Screening crystals of three elements for a wanted minimum direct gap

The question is which of 14 crystals of three elements reaches a minimum direct gap of 8.16 eV, to within 0.20 eV. Each candidate is calculated in turn using HSE06 in the unnamed code. All structures used here had first been relaxed with PBEsol.

Each candidate's mean atomic mass is known in advance and is given in the following table.

```
candidate                  mean atomic mass (u)
Sc3Al5N8 (Pm)                              23.9
HfSnO4 (Cmmm)                              60.2
Sn3PbO8 (Cmmm)                             57.6
PbTiO3 (cubic perovskite)                  60.6
NaCuSe (P4/nmm)                            55.2
InBN2 (R3m)                                38.4
Hf2TiO6 (C222)                             55.6
Pb4SeS3 (R-3m)                            125.5
V3In3N8 (P-6)                              43.5
MgZn3O4 (P4/mmm)                           35.6
Si2SnO6 (C2)                               30.1
Li3PO4 (Pmn2_1)                            14.5
K4PI (R-3m)                                52.4
TiSi3O8 (P3m1)                             21.7
```

For crystals of three elements, earlier results show that a higher mean atomic mass mostly goes with a smaller minimum direct gap, and the choice of candidates followed this trend.

K4PI is calculated first, with a result of 0.70 eV. Too low, so a crystal with a lower mean atomic mass is tried: Li3PO4, at 14.5 u, which gives 8.06 eV. This crystal meets the target within the tolerance, which ended the search after two runs.